Calculations with PET-OMAD-S in UPET 0.3.1 locate the biaxial strain in the (001) plane at which the strain normal to the plane of PtIrSiGe (Pm) comes to 3.331 %, accepting a deviation of 0.300 %. We compute this quantity only at -3, -1.5, +1.5 and +3 %.

The search begins at +3 %, which yields -3.071 %. The value so far is too low. Since a crystal that is stretched in a plane usually gets thinner across it, the next run uses +1.5 %, which gives -1.524 %. From a linear estimate, the target lies at about -3.2 %. The nearest setting we can use is -3 %, and it yields 3.340 %. This result lies within the tolerance, and the search ends.